**Finding a target minimum direct gap among crystals of space group R3m**

The aim was to find which of 11 crystals of space group R3m had a minimum direct gap of 1.084 eV, within 0.070 eV. The minimum direct gap was calculated for one candidate at a time with rSCAN in VASP 6.6.1. All crystal structures came from an earlier relaxation with PBEsol.

Each candidate's mean atomic mass was known beforehand, as listed here.

| candidate | mean atomic mass (u) |
|---|---|
| MgCdSeS | 62 |
| MgPbSeS | 86 |
| AgBiTeSe | 131 |
| Zn3Cd2Se5 | 82 |
| YSc2Al2N5 | 30 |
| ZrTiGe2O6 | 38 |
| Al2B3N5 | 16 |
| ZrTiSn2O6 | 47 |
| Al2AsP | 40 |
| ZrTiPb2O6 | 65 |
| ZrGe2N4 | 42 |

Candidates were chosen using a trend seen in earlier results for crystals of space group R3m, where a higher mean atomic mass mostly came with a smaller minimum direct gap.

First, ZrTiSn2O6 was calculated, giving 2.443 eV. This was too high, so a crystal with a higher mean atomic mass came next: Zn3Cd2Se5, with a mean atomic mass of 82 u. It gave 1.276 eV. From the last two results, a straight line pointed to a mean atomic mass of about 88 u. The remaining crystal closest to this was MgPbSeS, with 86 u. Its result was 1.595 eV. Against expectation from the mean atomic mass, the result for MgPbSeS moved away from the target. The search continued with other candidates. To bring the value down, a higher mean atomic mass was needed. AgBiTeSe, with a mean atomic mass of 131 u, came next and gave 1.046 eV. This crystal satisfied the target within the tolerance, and no further candidates were checked.